**Matching a target band gap within a set of crystals that contain scandium**

The task is to identify which of 10 crystals that contain scandium has a band gap of 1.3 eV, within 0.1 eV. The band gap is calculated with PBE in CP2K 2026.2, one candidate at a time.

The table below lists the mean nearest-neighbour distance of the candidates, taken from earlier calculations.

| candidate | structure | mean nearest-neighbour distance (Å) |
|---|---|---|
| ScGa2InO6 | P-3m1 | 2.009 |
| ScBO3 | R-3c | 1.541 |
| ScAgSn | P-62m | 2.872 |
| ScBSe3 | I-4m2 | 2.330 |
| Sc2InBN4 | R-3m | 2.158 |
| YScAl2O6 | P4/mmm | 1.981 |
| Sc2GeS4 | I-4m2 | 2.549 |
| YScInN3 | I4mm | 2.279 |
| ScPd | CsCl type | 2.869 |
| ScBiO3 | cubic perovskite | 2.210 |

In earlier results for crystals that contain scandium, the crystals with a larger mean nearest-neighbour distance mostly have a smaller band gap. The search makes use of this. ScPd is calculated first. Its band gap is 0.0 eV. This is too low, so a crystal with a smaller mean nearest-neighbour distance is taken next. The choice is Sc2GeS4, with a mean nearest-neighbour distance of 2.549 Å, and it gives 0.6 eV. A linear estimate from the two latest results gives a mean nearest-neighbour distance of approximately 2.176 Å. Of the candidates not yet calculated, Sc2InBN4 lies nearest at 2.158 Å, and it yields 1.3 eV. This result matches the target within the tolerance, so the crystal is the one being looked for. The search required three runs.